The task is to find the biaxial strain in the (001) plane at which BaSrTi2O6 (P4/mmm) has a density of 5.717 g/cm³, within 0.010 g/cm³, using PBEsol in VASP. Calculations are available only at the following settings: -0.8, 0, +0.8 and +1.6 %.

A first run is made at 0 %. It gives 5.682 g/cm³. Because stretching a crystal usually lowers its density and the value so far is too low, -0.8 % is the setting to try next. It gives 5.744 g/cm³. No available setting meets the target of 5.717 g/cm³. The results for the neighbouring settings -0.8 % and 0 % bracket it, but neither lies within the tolerance. The closest is -0.8 %, with 5.744 g/cm³. A straight line between the two results reaches the target at about -0.45 %.